For Si6GeSn (P-42m), the share of Si replaced by Pb is sought at which the lattice parameter a equals 6.15 Å within 0.05 Å. All runs use PBEsol in VASP. Of all possible settings, only 0, 16.7, 50, 83.3 and 100 % are covered by calculations.

The search begins at 0 %, with a result of 5.60 Å. Too low a value at the very first setting, which lies at one end of the range, leaves settings on one side only. Of these, 16.7 % is tried next and gives 5.76 Å.

The last two runs, joined by a straight line, point to roughly 57 %. 50 % is the closest setting available and yields 6.14 Å. The search is complete after three runs, since the result lies within the tolerance.